The task is to find the pressure at which FeW (Cmmm) has a lattice parameter b of 4.277 Å, to within 0.004 Å. I use EAM in LAMMPS 22 Jul 2025 for the runs. The available settings are 0, 5, 10 and 15 GPa. I cannot run the calculation at any other value.

Starting at 15 GPa, I get 4.222 Å.

The value so far is too low. Since pressure usually shortens the lattice parameters, I moved to 5 GPa, which gave 4.277 Å. This result is close enough to the target of 4.277 Å, and I end the search after two runs.